We vary the pressure for MnNiAsBr (P3m1). The goal is a maximum atomic spin moment of 3.071 μB, within 0.030 μB. The calculations use PBEsol in GPAW. The calculations can be done only at 0, 4, 8, 12 and 16 GPa.

At 0 GPa, the first run gives 3.261 μB. The first run sits at one end of the available settings. Its value is too high. Settings on one side remain to be tried. Next comes 8 GPa, with a result of 2.901 μB. By a straight line through the last two points, the target lies at about 4.2 GPa. We run at 4 GPa, the nearest setting. This gives 3.074 μB. This value is close enough to the target. No further runs are needed.

The table below lists all runs described above, in the order in which they were made.

```json
[
  {"pressure (GPa)": 0, "max. spin moment of an atom (μB)": 3.261},
  {"pressure (GPa)": 8, "max. spin moment of an atom (μB)": 2.901},
  {"pressure (GPa)": 4, "max. spin moment of an atom (μB)": 3.074}
]
```